## Search over share of Ga replaced by Al for a wanted lattice parameter a of Ga2AsP (P3m1)

The question was at which share of Ga replaced by Al the lattice parameter a of Ga2AsP (P3m1) reaches 3.9652 Å, within 0.0050 Å. It was answered by calculations with GFN1-xTB in tblite 0.8.0. Only 0, 33.3, 50, 83.3 and 100 % are available as settings for these runs.

At 0 %, the first run gave 4.0221 Å.
Since the first run already used an extreme setting and its value came out too high, the search could only continue in one direction. The next run was made at 50 %, which gave 3.9655 Å.
The target of 3.9652 Å is met within the tolerance, so no further runs were needed.